Volume per atom of Ni3Mo (Pmmn) as a function of biaxial strain in the (001) plane

Using MACE with MACE-MPA-0, we search for the biaxial strain in the (001) plane that brings the volume per atom of Ni3Mo (Pmmn) to 12.102 Å³ within 0.020 Å³. The accessible settings are restricted to 0, +0.8, +1.6 and +2.4 %.

Starting at +1.6 % gives 12.209 Å³.

The result so far is too high. Given that stretching a crystal usually gives it more volume, 0 % is run next and yields 11.978 Å³.

The last two results, joined by a straight line, meet the target near +0.86 %. At +0.8 %, the closest available setting, the value is 12.093 Å³.

This meets the target of 12.102 Å³ within tolerance, ending the search after three runs.

Runs are summarized below in the sequence in which they were carried out.

| strain (%) | volume per atom (Å³) |
|---|---|
| 1.6 | 12.209 |
| 0 | 11.978 |
| 0.8 | 12.093 |